# Search over biaxial strain in the plane normal to [001] for a chosen band gap of NaI (rock salt)

Target for NaI (rock salt): a band gap of 3.50 eV, within 0.01 eV. I vary the biaxial strain in the plane normal to [001] and calculate each setting with PBEsol in the unnamed plane-wave code. Runs are possible at -3, -2.5, -2, -1.5, -1, -0.5, 0, +1.5, +2 and +2.5 % only, so I have to work with those points.

Starting point: 0 %, giving 3.60 eV. The value is above the target, but one point is not enough to know which way to go. At -1.5 % I get 3.65 eV.

Drawing a straight line through the last two results, I expect the target near +3.00 %. I run the closest setting, +2.5 %, and get 3.48 eV. A straight line through the last two runs reaches the target at about +2.03 %. The nearest available setting is +2 %, which gives 3.50 eV. The result matches the target of 3.50 eV closely enough, so I end the search.